**A target Young's modulus among crystals that contain tellurium**

To find which of 12 crystals that contain tellurium reaches a Young's modulus of 20.24 GPa within 3.00 GPa, calculations with PBEsol in VASP are made candidate by candidate.

The volume per atom of each candidate is known from earlier calculations and is listed below.

```
candidate           volume per atom (Å³)
Zn3Hg2Te5 (I-4m2)                  30.49
La4PTe3 (Pm-3m)                    31.19
LiScTeS (Pmm2)                     21.72
Cs2Te3 (Cmc2_1)                    42.59
ScCuTeS (Pmm2)                     20.66
GaAuTe2 (I-42d)                    29.49
Mg3CdTe2Se2 (Pmmm)                 23.61
SnPb4Te5 (I4/mmm)                  33.00
Ca4TeSe3 (Pm-3m)                   26.94
MgCd3Te2S2 (R3m)                   28.88
BiSbTe2Se (C2)                     30.50
Mg3Te2S (P3m1)                     29.44
```

Earlier results for crystals that contain tellurium show that those with a larger volume per atom mostly have a lower Young's modulus, which guides the choice among these candidates.

First comes Mg3CdTe2Se2, with a Young's modulus of 86.37 GPa.

Too high a result calls for a larger volume per atom, and Cs2Te3, with 42.59 Å³, gives 22.05 GPa.

The crystal thus meets the target within the tolerance, and the search ended.